Task: among 10 crystals with the spinel structure that contain selenium, find one whose formation energy is -1.017 eV/atom, within 0.040 eV/atom. The formation energy comes from PBEsol calculations in Quantum ESPRESSO 7.5, done one at a time.

The mean nearest-neighbour distance of each candidate is known from earlier calculations:

```
candidate  mean nearest-neighbour distance (Å)
CaCo2Se4                                 2.450
Y2ZnSe4                                  2.576
Y2MgSe4                                  2.659
Cr2CdSe4                                 2.528
MgCr2Se4                                 2.521
ZnAl2Se4                                 2.475
Mg2SiSe4                                 2.419
MgAl2Se4                                 2.547
Zr2CuSe4                                 2.443
Zr2AuSe4                                 2.566
```

Earlier results for crystals with the spinel structure that contain selenium show that those with a larger mean nearest-neighbour distance mostly have a lower formation energy. This guides the choice of the next candidate. Cr2CdSe4 is calculated first. The result is -0.506 eV/atom. Too high. The search moves to a larger mean nearest-neighbour distance and takes Y2MgSe4 (2.659 Å). Its result is -1.695 eV/atom. By a linear estimate from the last two results, the target lies near a mean nearest-neighbour distance of 2.584 Å. The closest candidate left is Y2ZnSe4 (2.576 Å). It gives -1.496 eV/atom. The value lies below the target, so the next candidate needs a smaller mean nearest-neighbour distance. MgAl2Se4, with 2.547 Å, gives -0.950 eV/atom. A straight line through the last two results reaches the target at a mean nearest-neighbour distance near 2.551 Å. Next is Zr2AuSe4, closest at 2.566 Å, which gives -1.012 eV/atom. This crystal meets the target, which ends the search after five runs.